# Crystals of space group Immm: screening by mean nearest-neighbour distance

Search among 10 crystals of space group Immm for a mean nearest-neighbour distance of 2.0166 Å, tolerance 0.0400 Å. Each candidate run separately with PBEsol in VASP 6.6.1. Each candidate's mean atomic mass is already available. Here it is.

\begin{tabular}{lr}
\hline
candidate & mean atomic mass (u) \\
\hline
HfNbB4 & 52.4 \\
ZrSi2SnO8 & 32.8 \\
SiGeSn2O8 & 38.8 \\
ZrMo2N3 & 54.2 \\
CrB4 & 19.0 \\
Zr2HfSe6 & 92.8 \\
ZrNbB4 & 37.9 \\
Ge3PbO8 & 46.1 \\
InAs & 94.9 \\
Lu2AlSi2 & 86.6 \\
\hline
\end{tabular}

For crystals of space group Immm, a higher mean atomic mass mostly goes with a larger mean nearest-neighbour distance. That is from earlier results. We use it to pick the next candidate.

1. Started with Zr2HfSe6. Got 2.7407 Å.
2. Too high. Next comes Ge3PbO8, whose mean atomic mass is lower at 46.1 u. Its result is 1.9163 Å.
3. Linear estimate for mean atomic mass: 51.8 u. HfNbB4 is closest among those left, with 52.4 u. Value 2.0130 Å.

This is the crystal we were looking for. The search ends.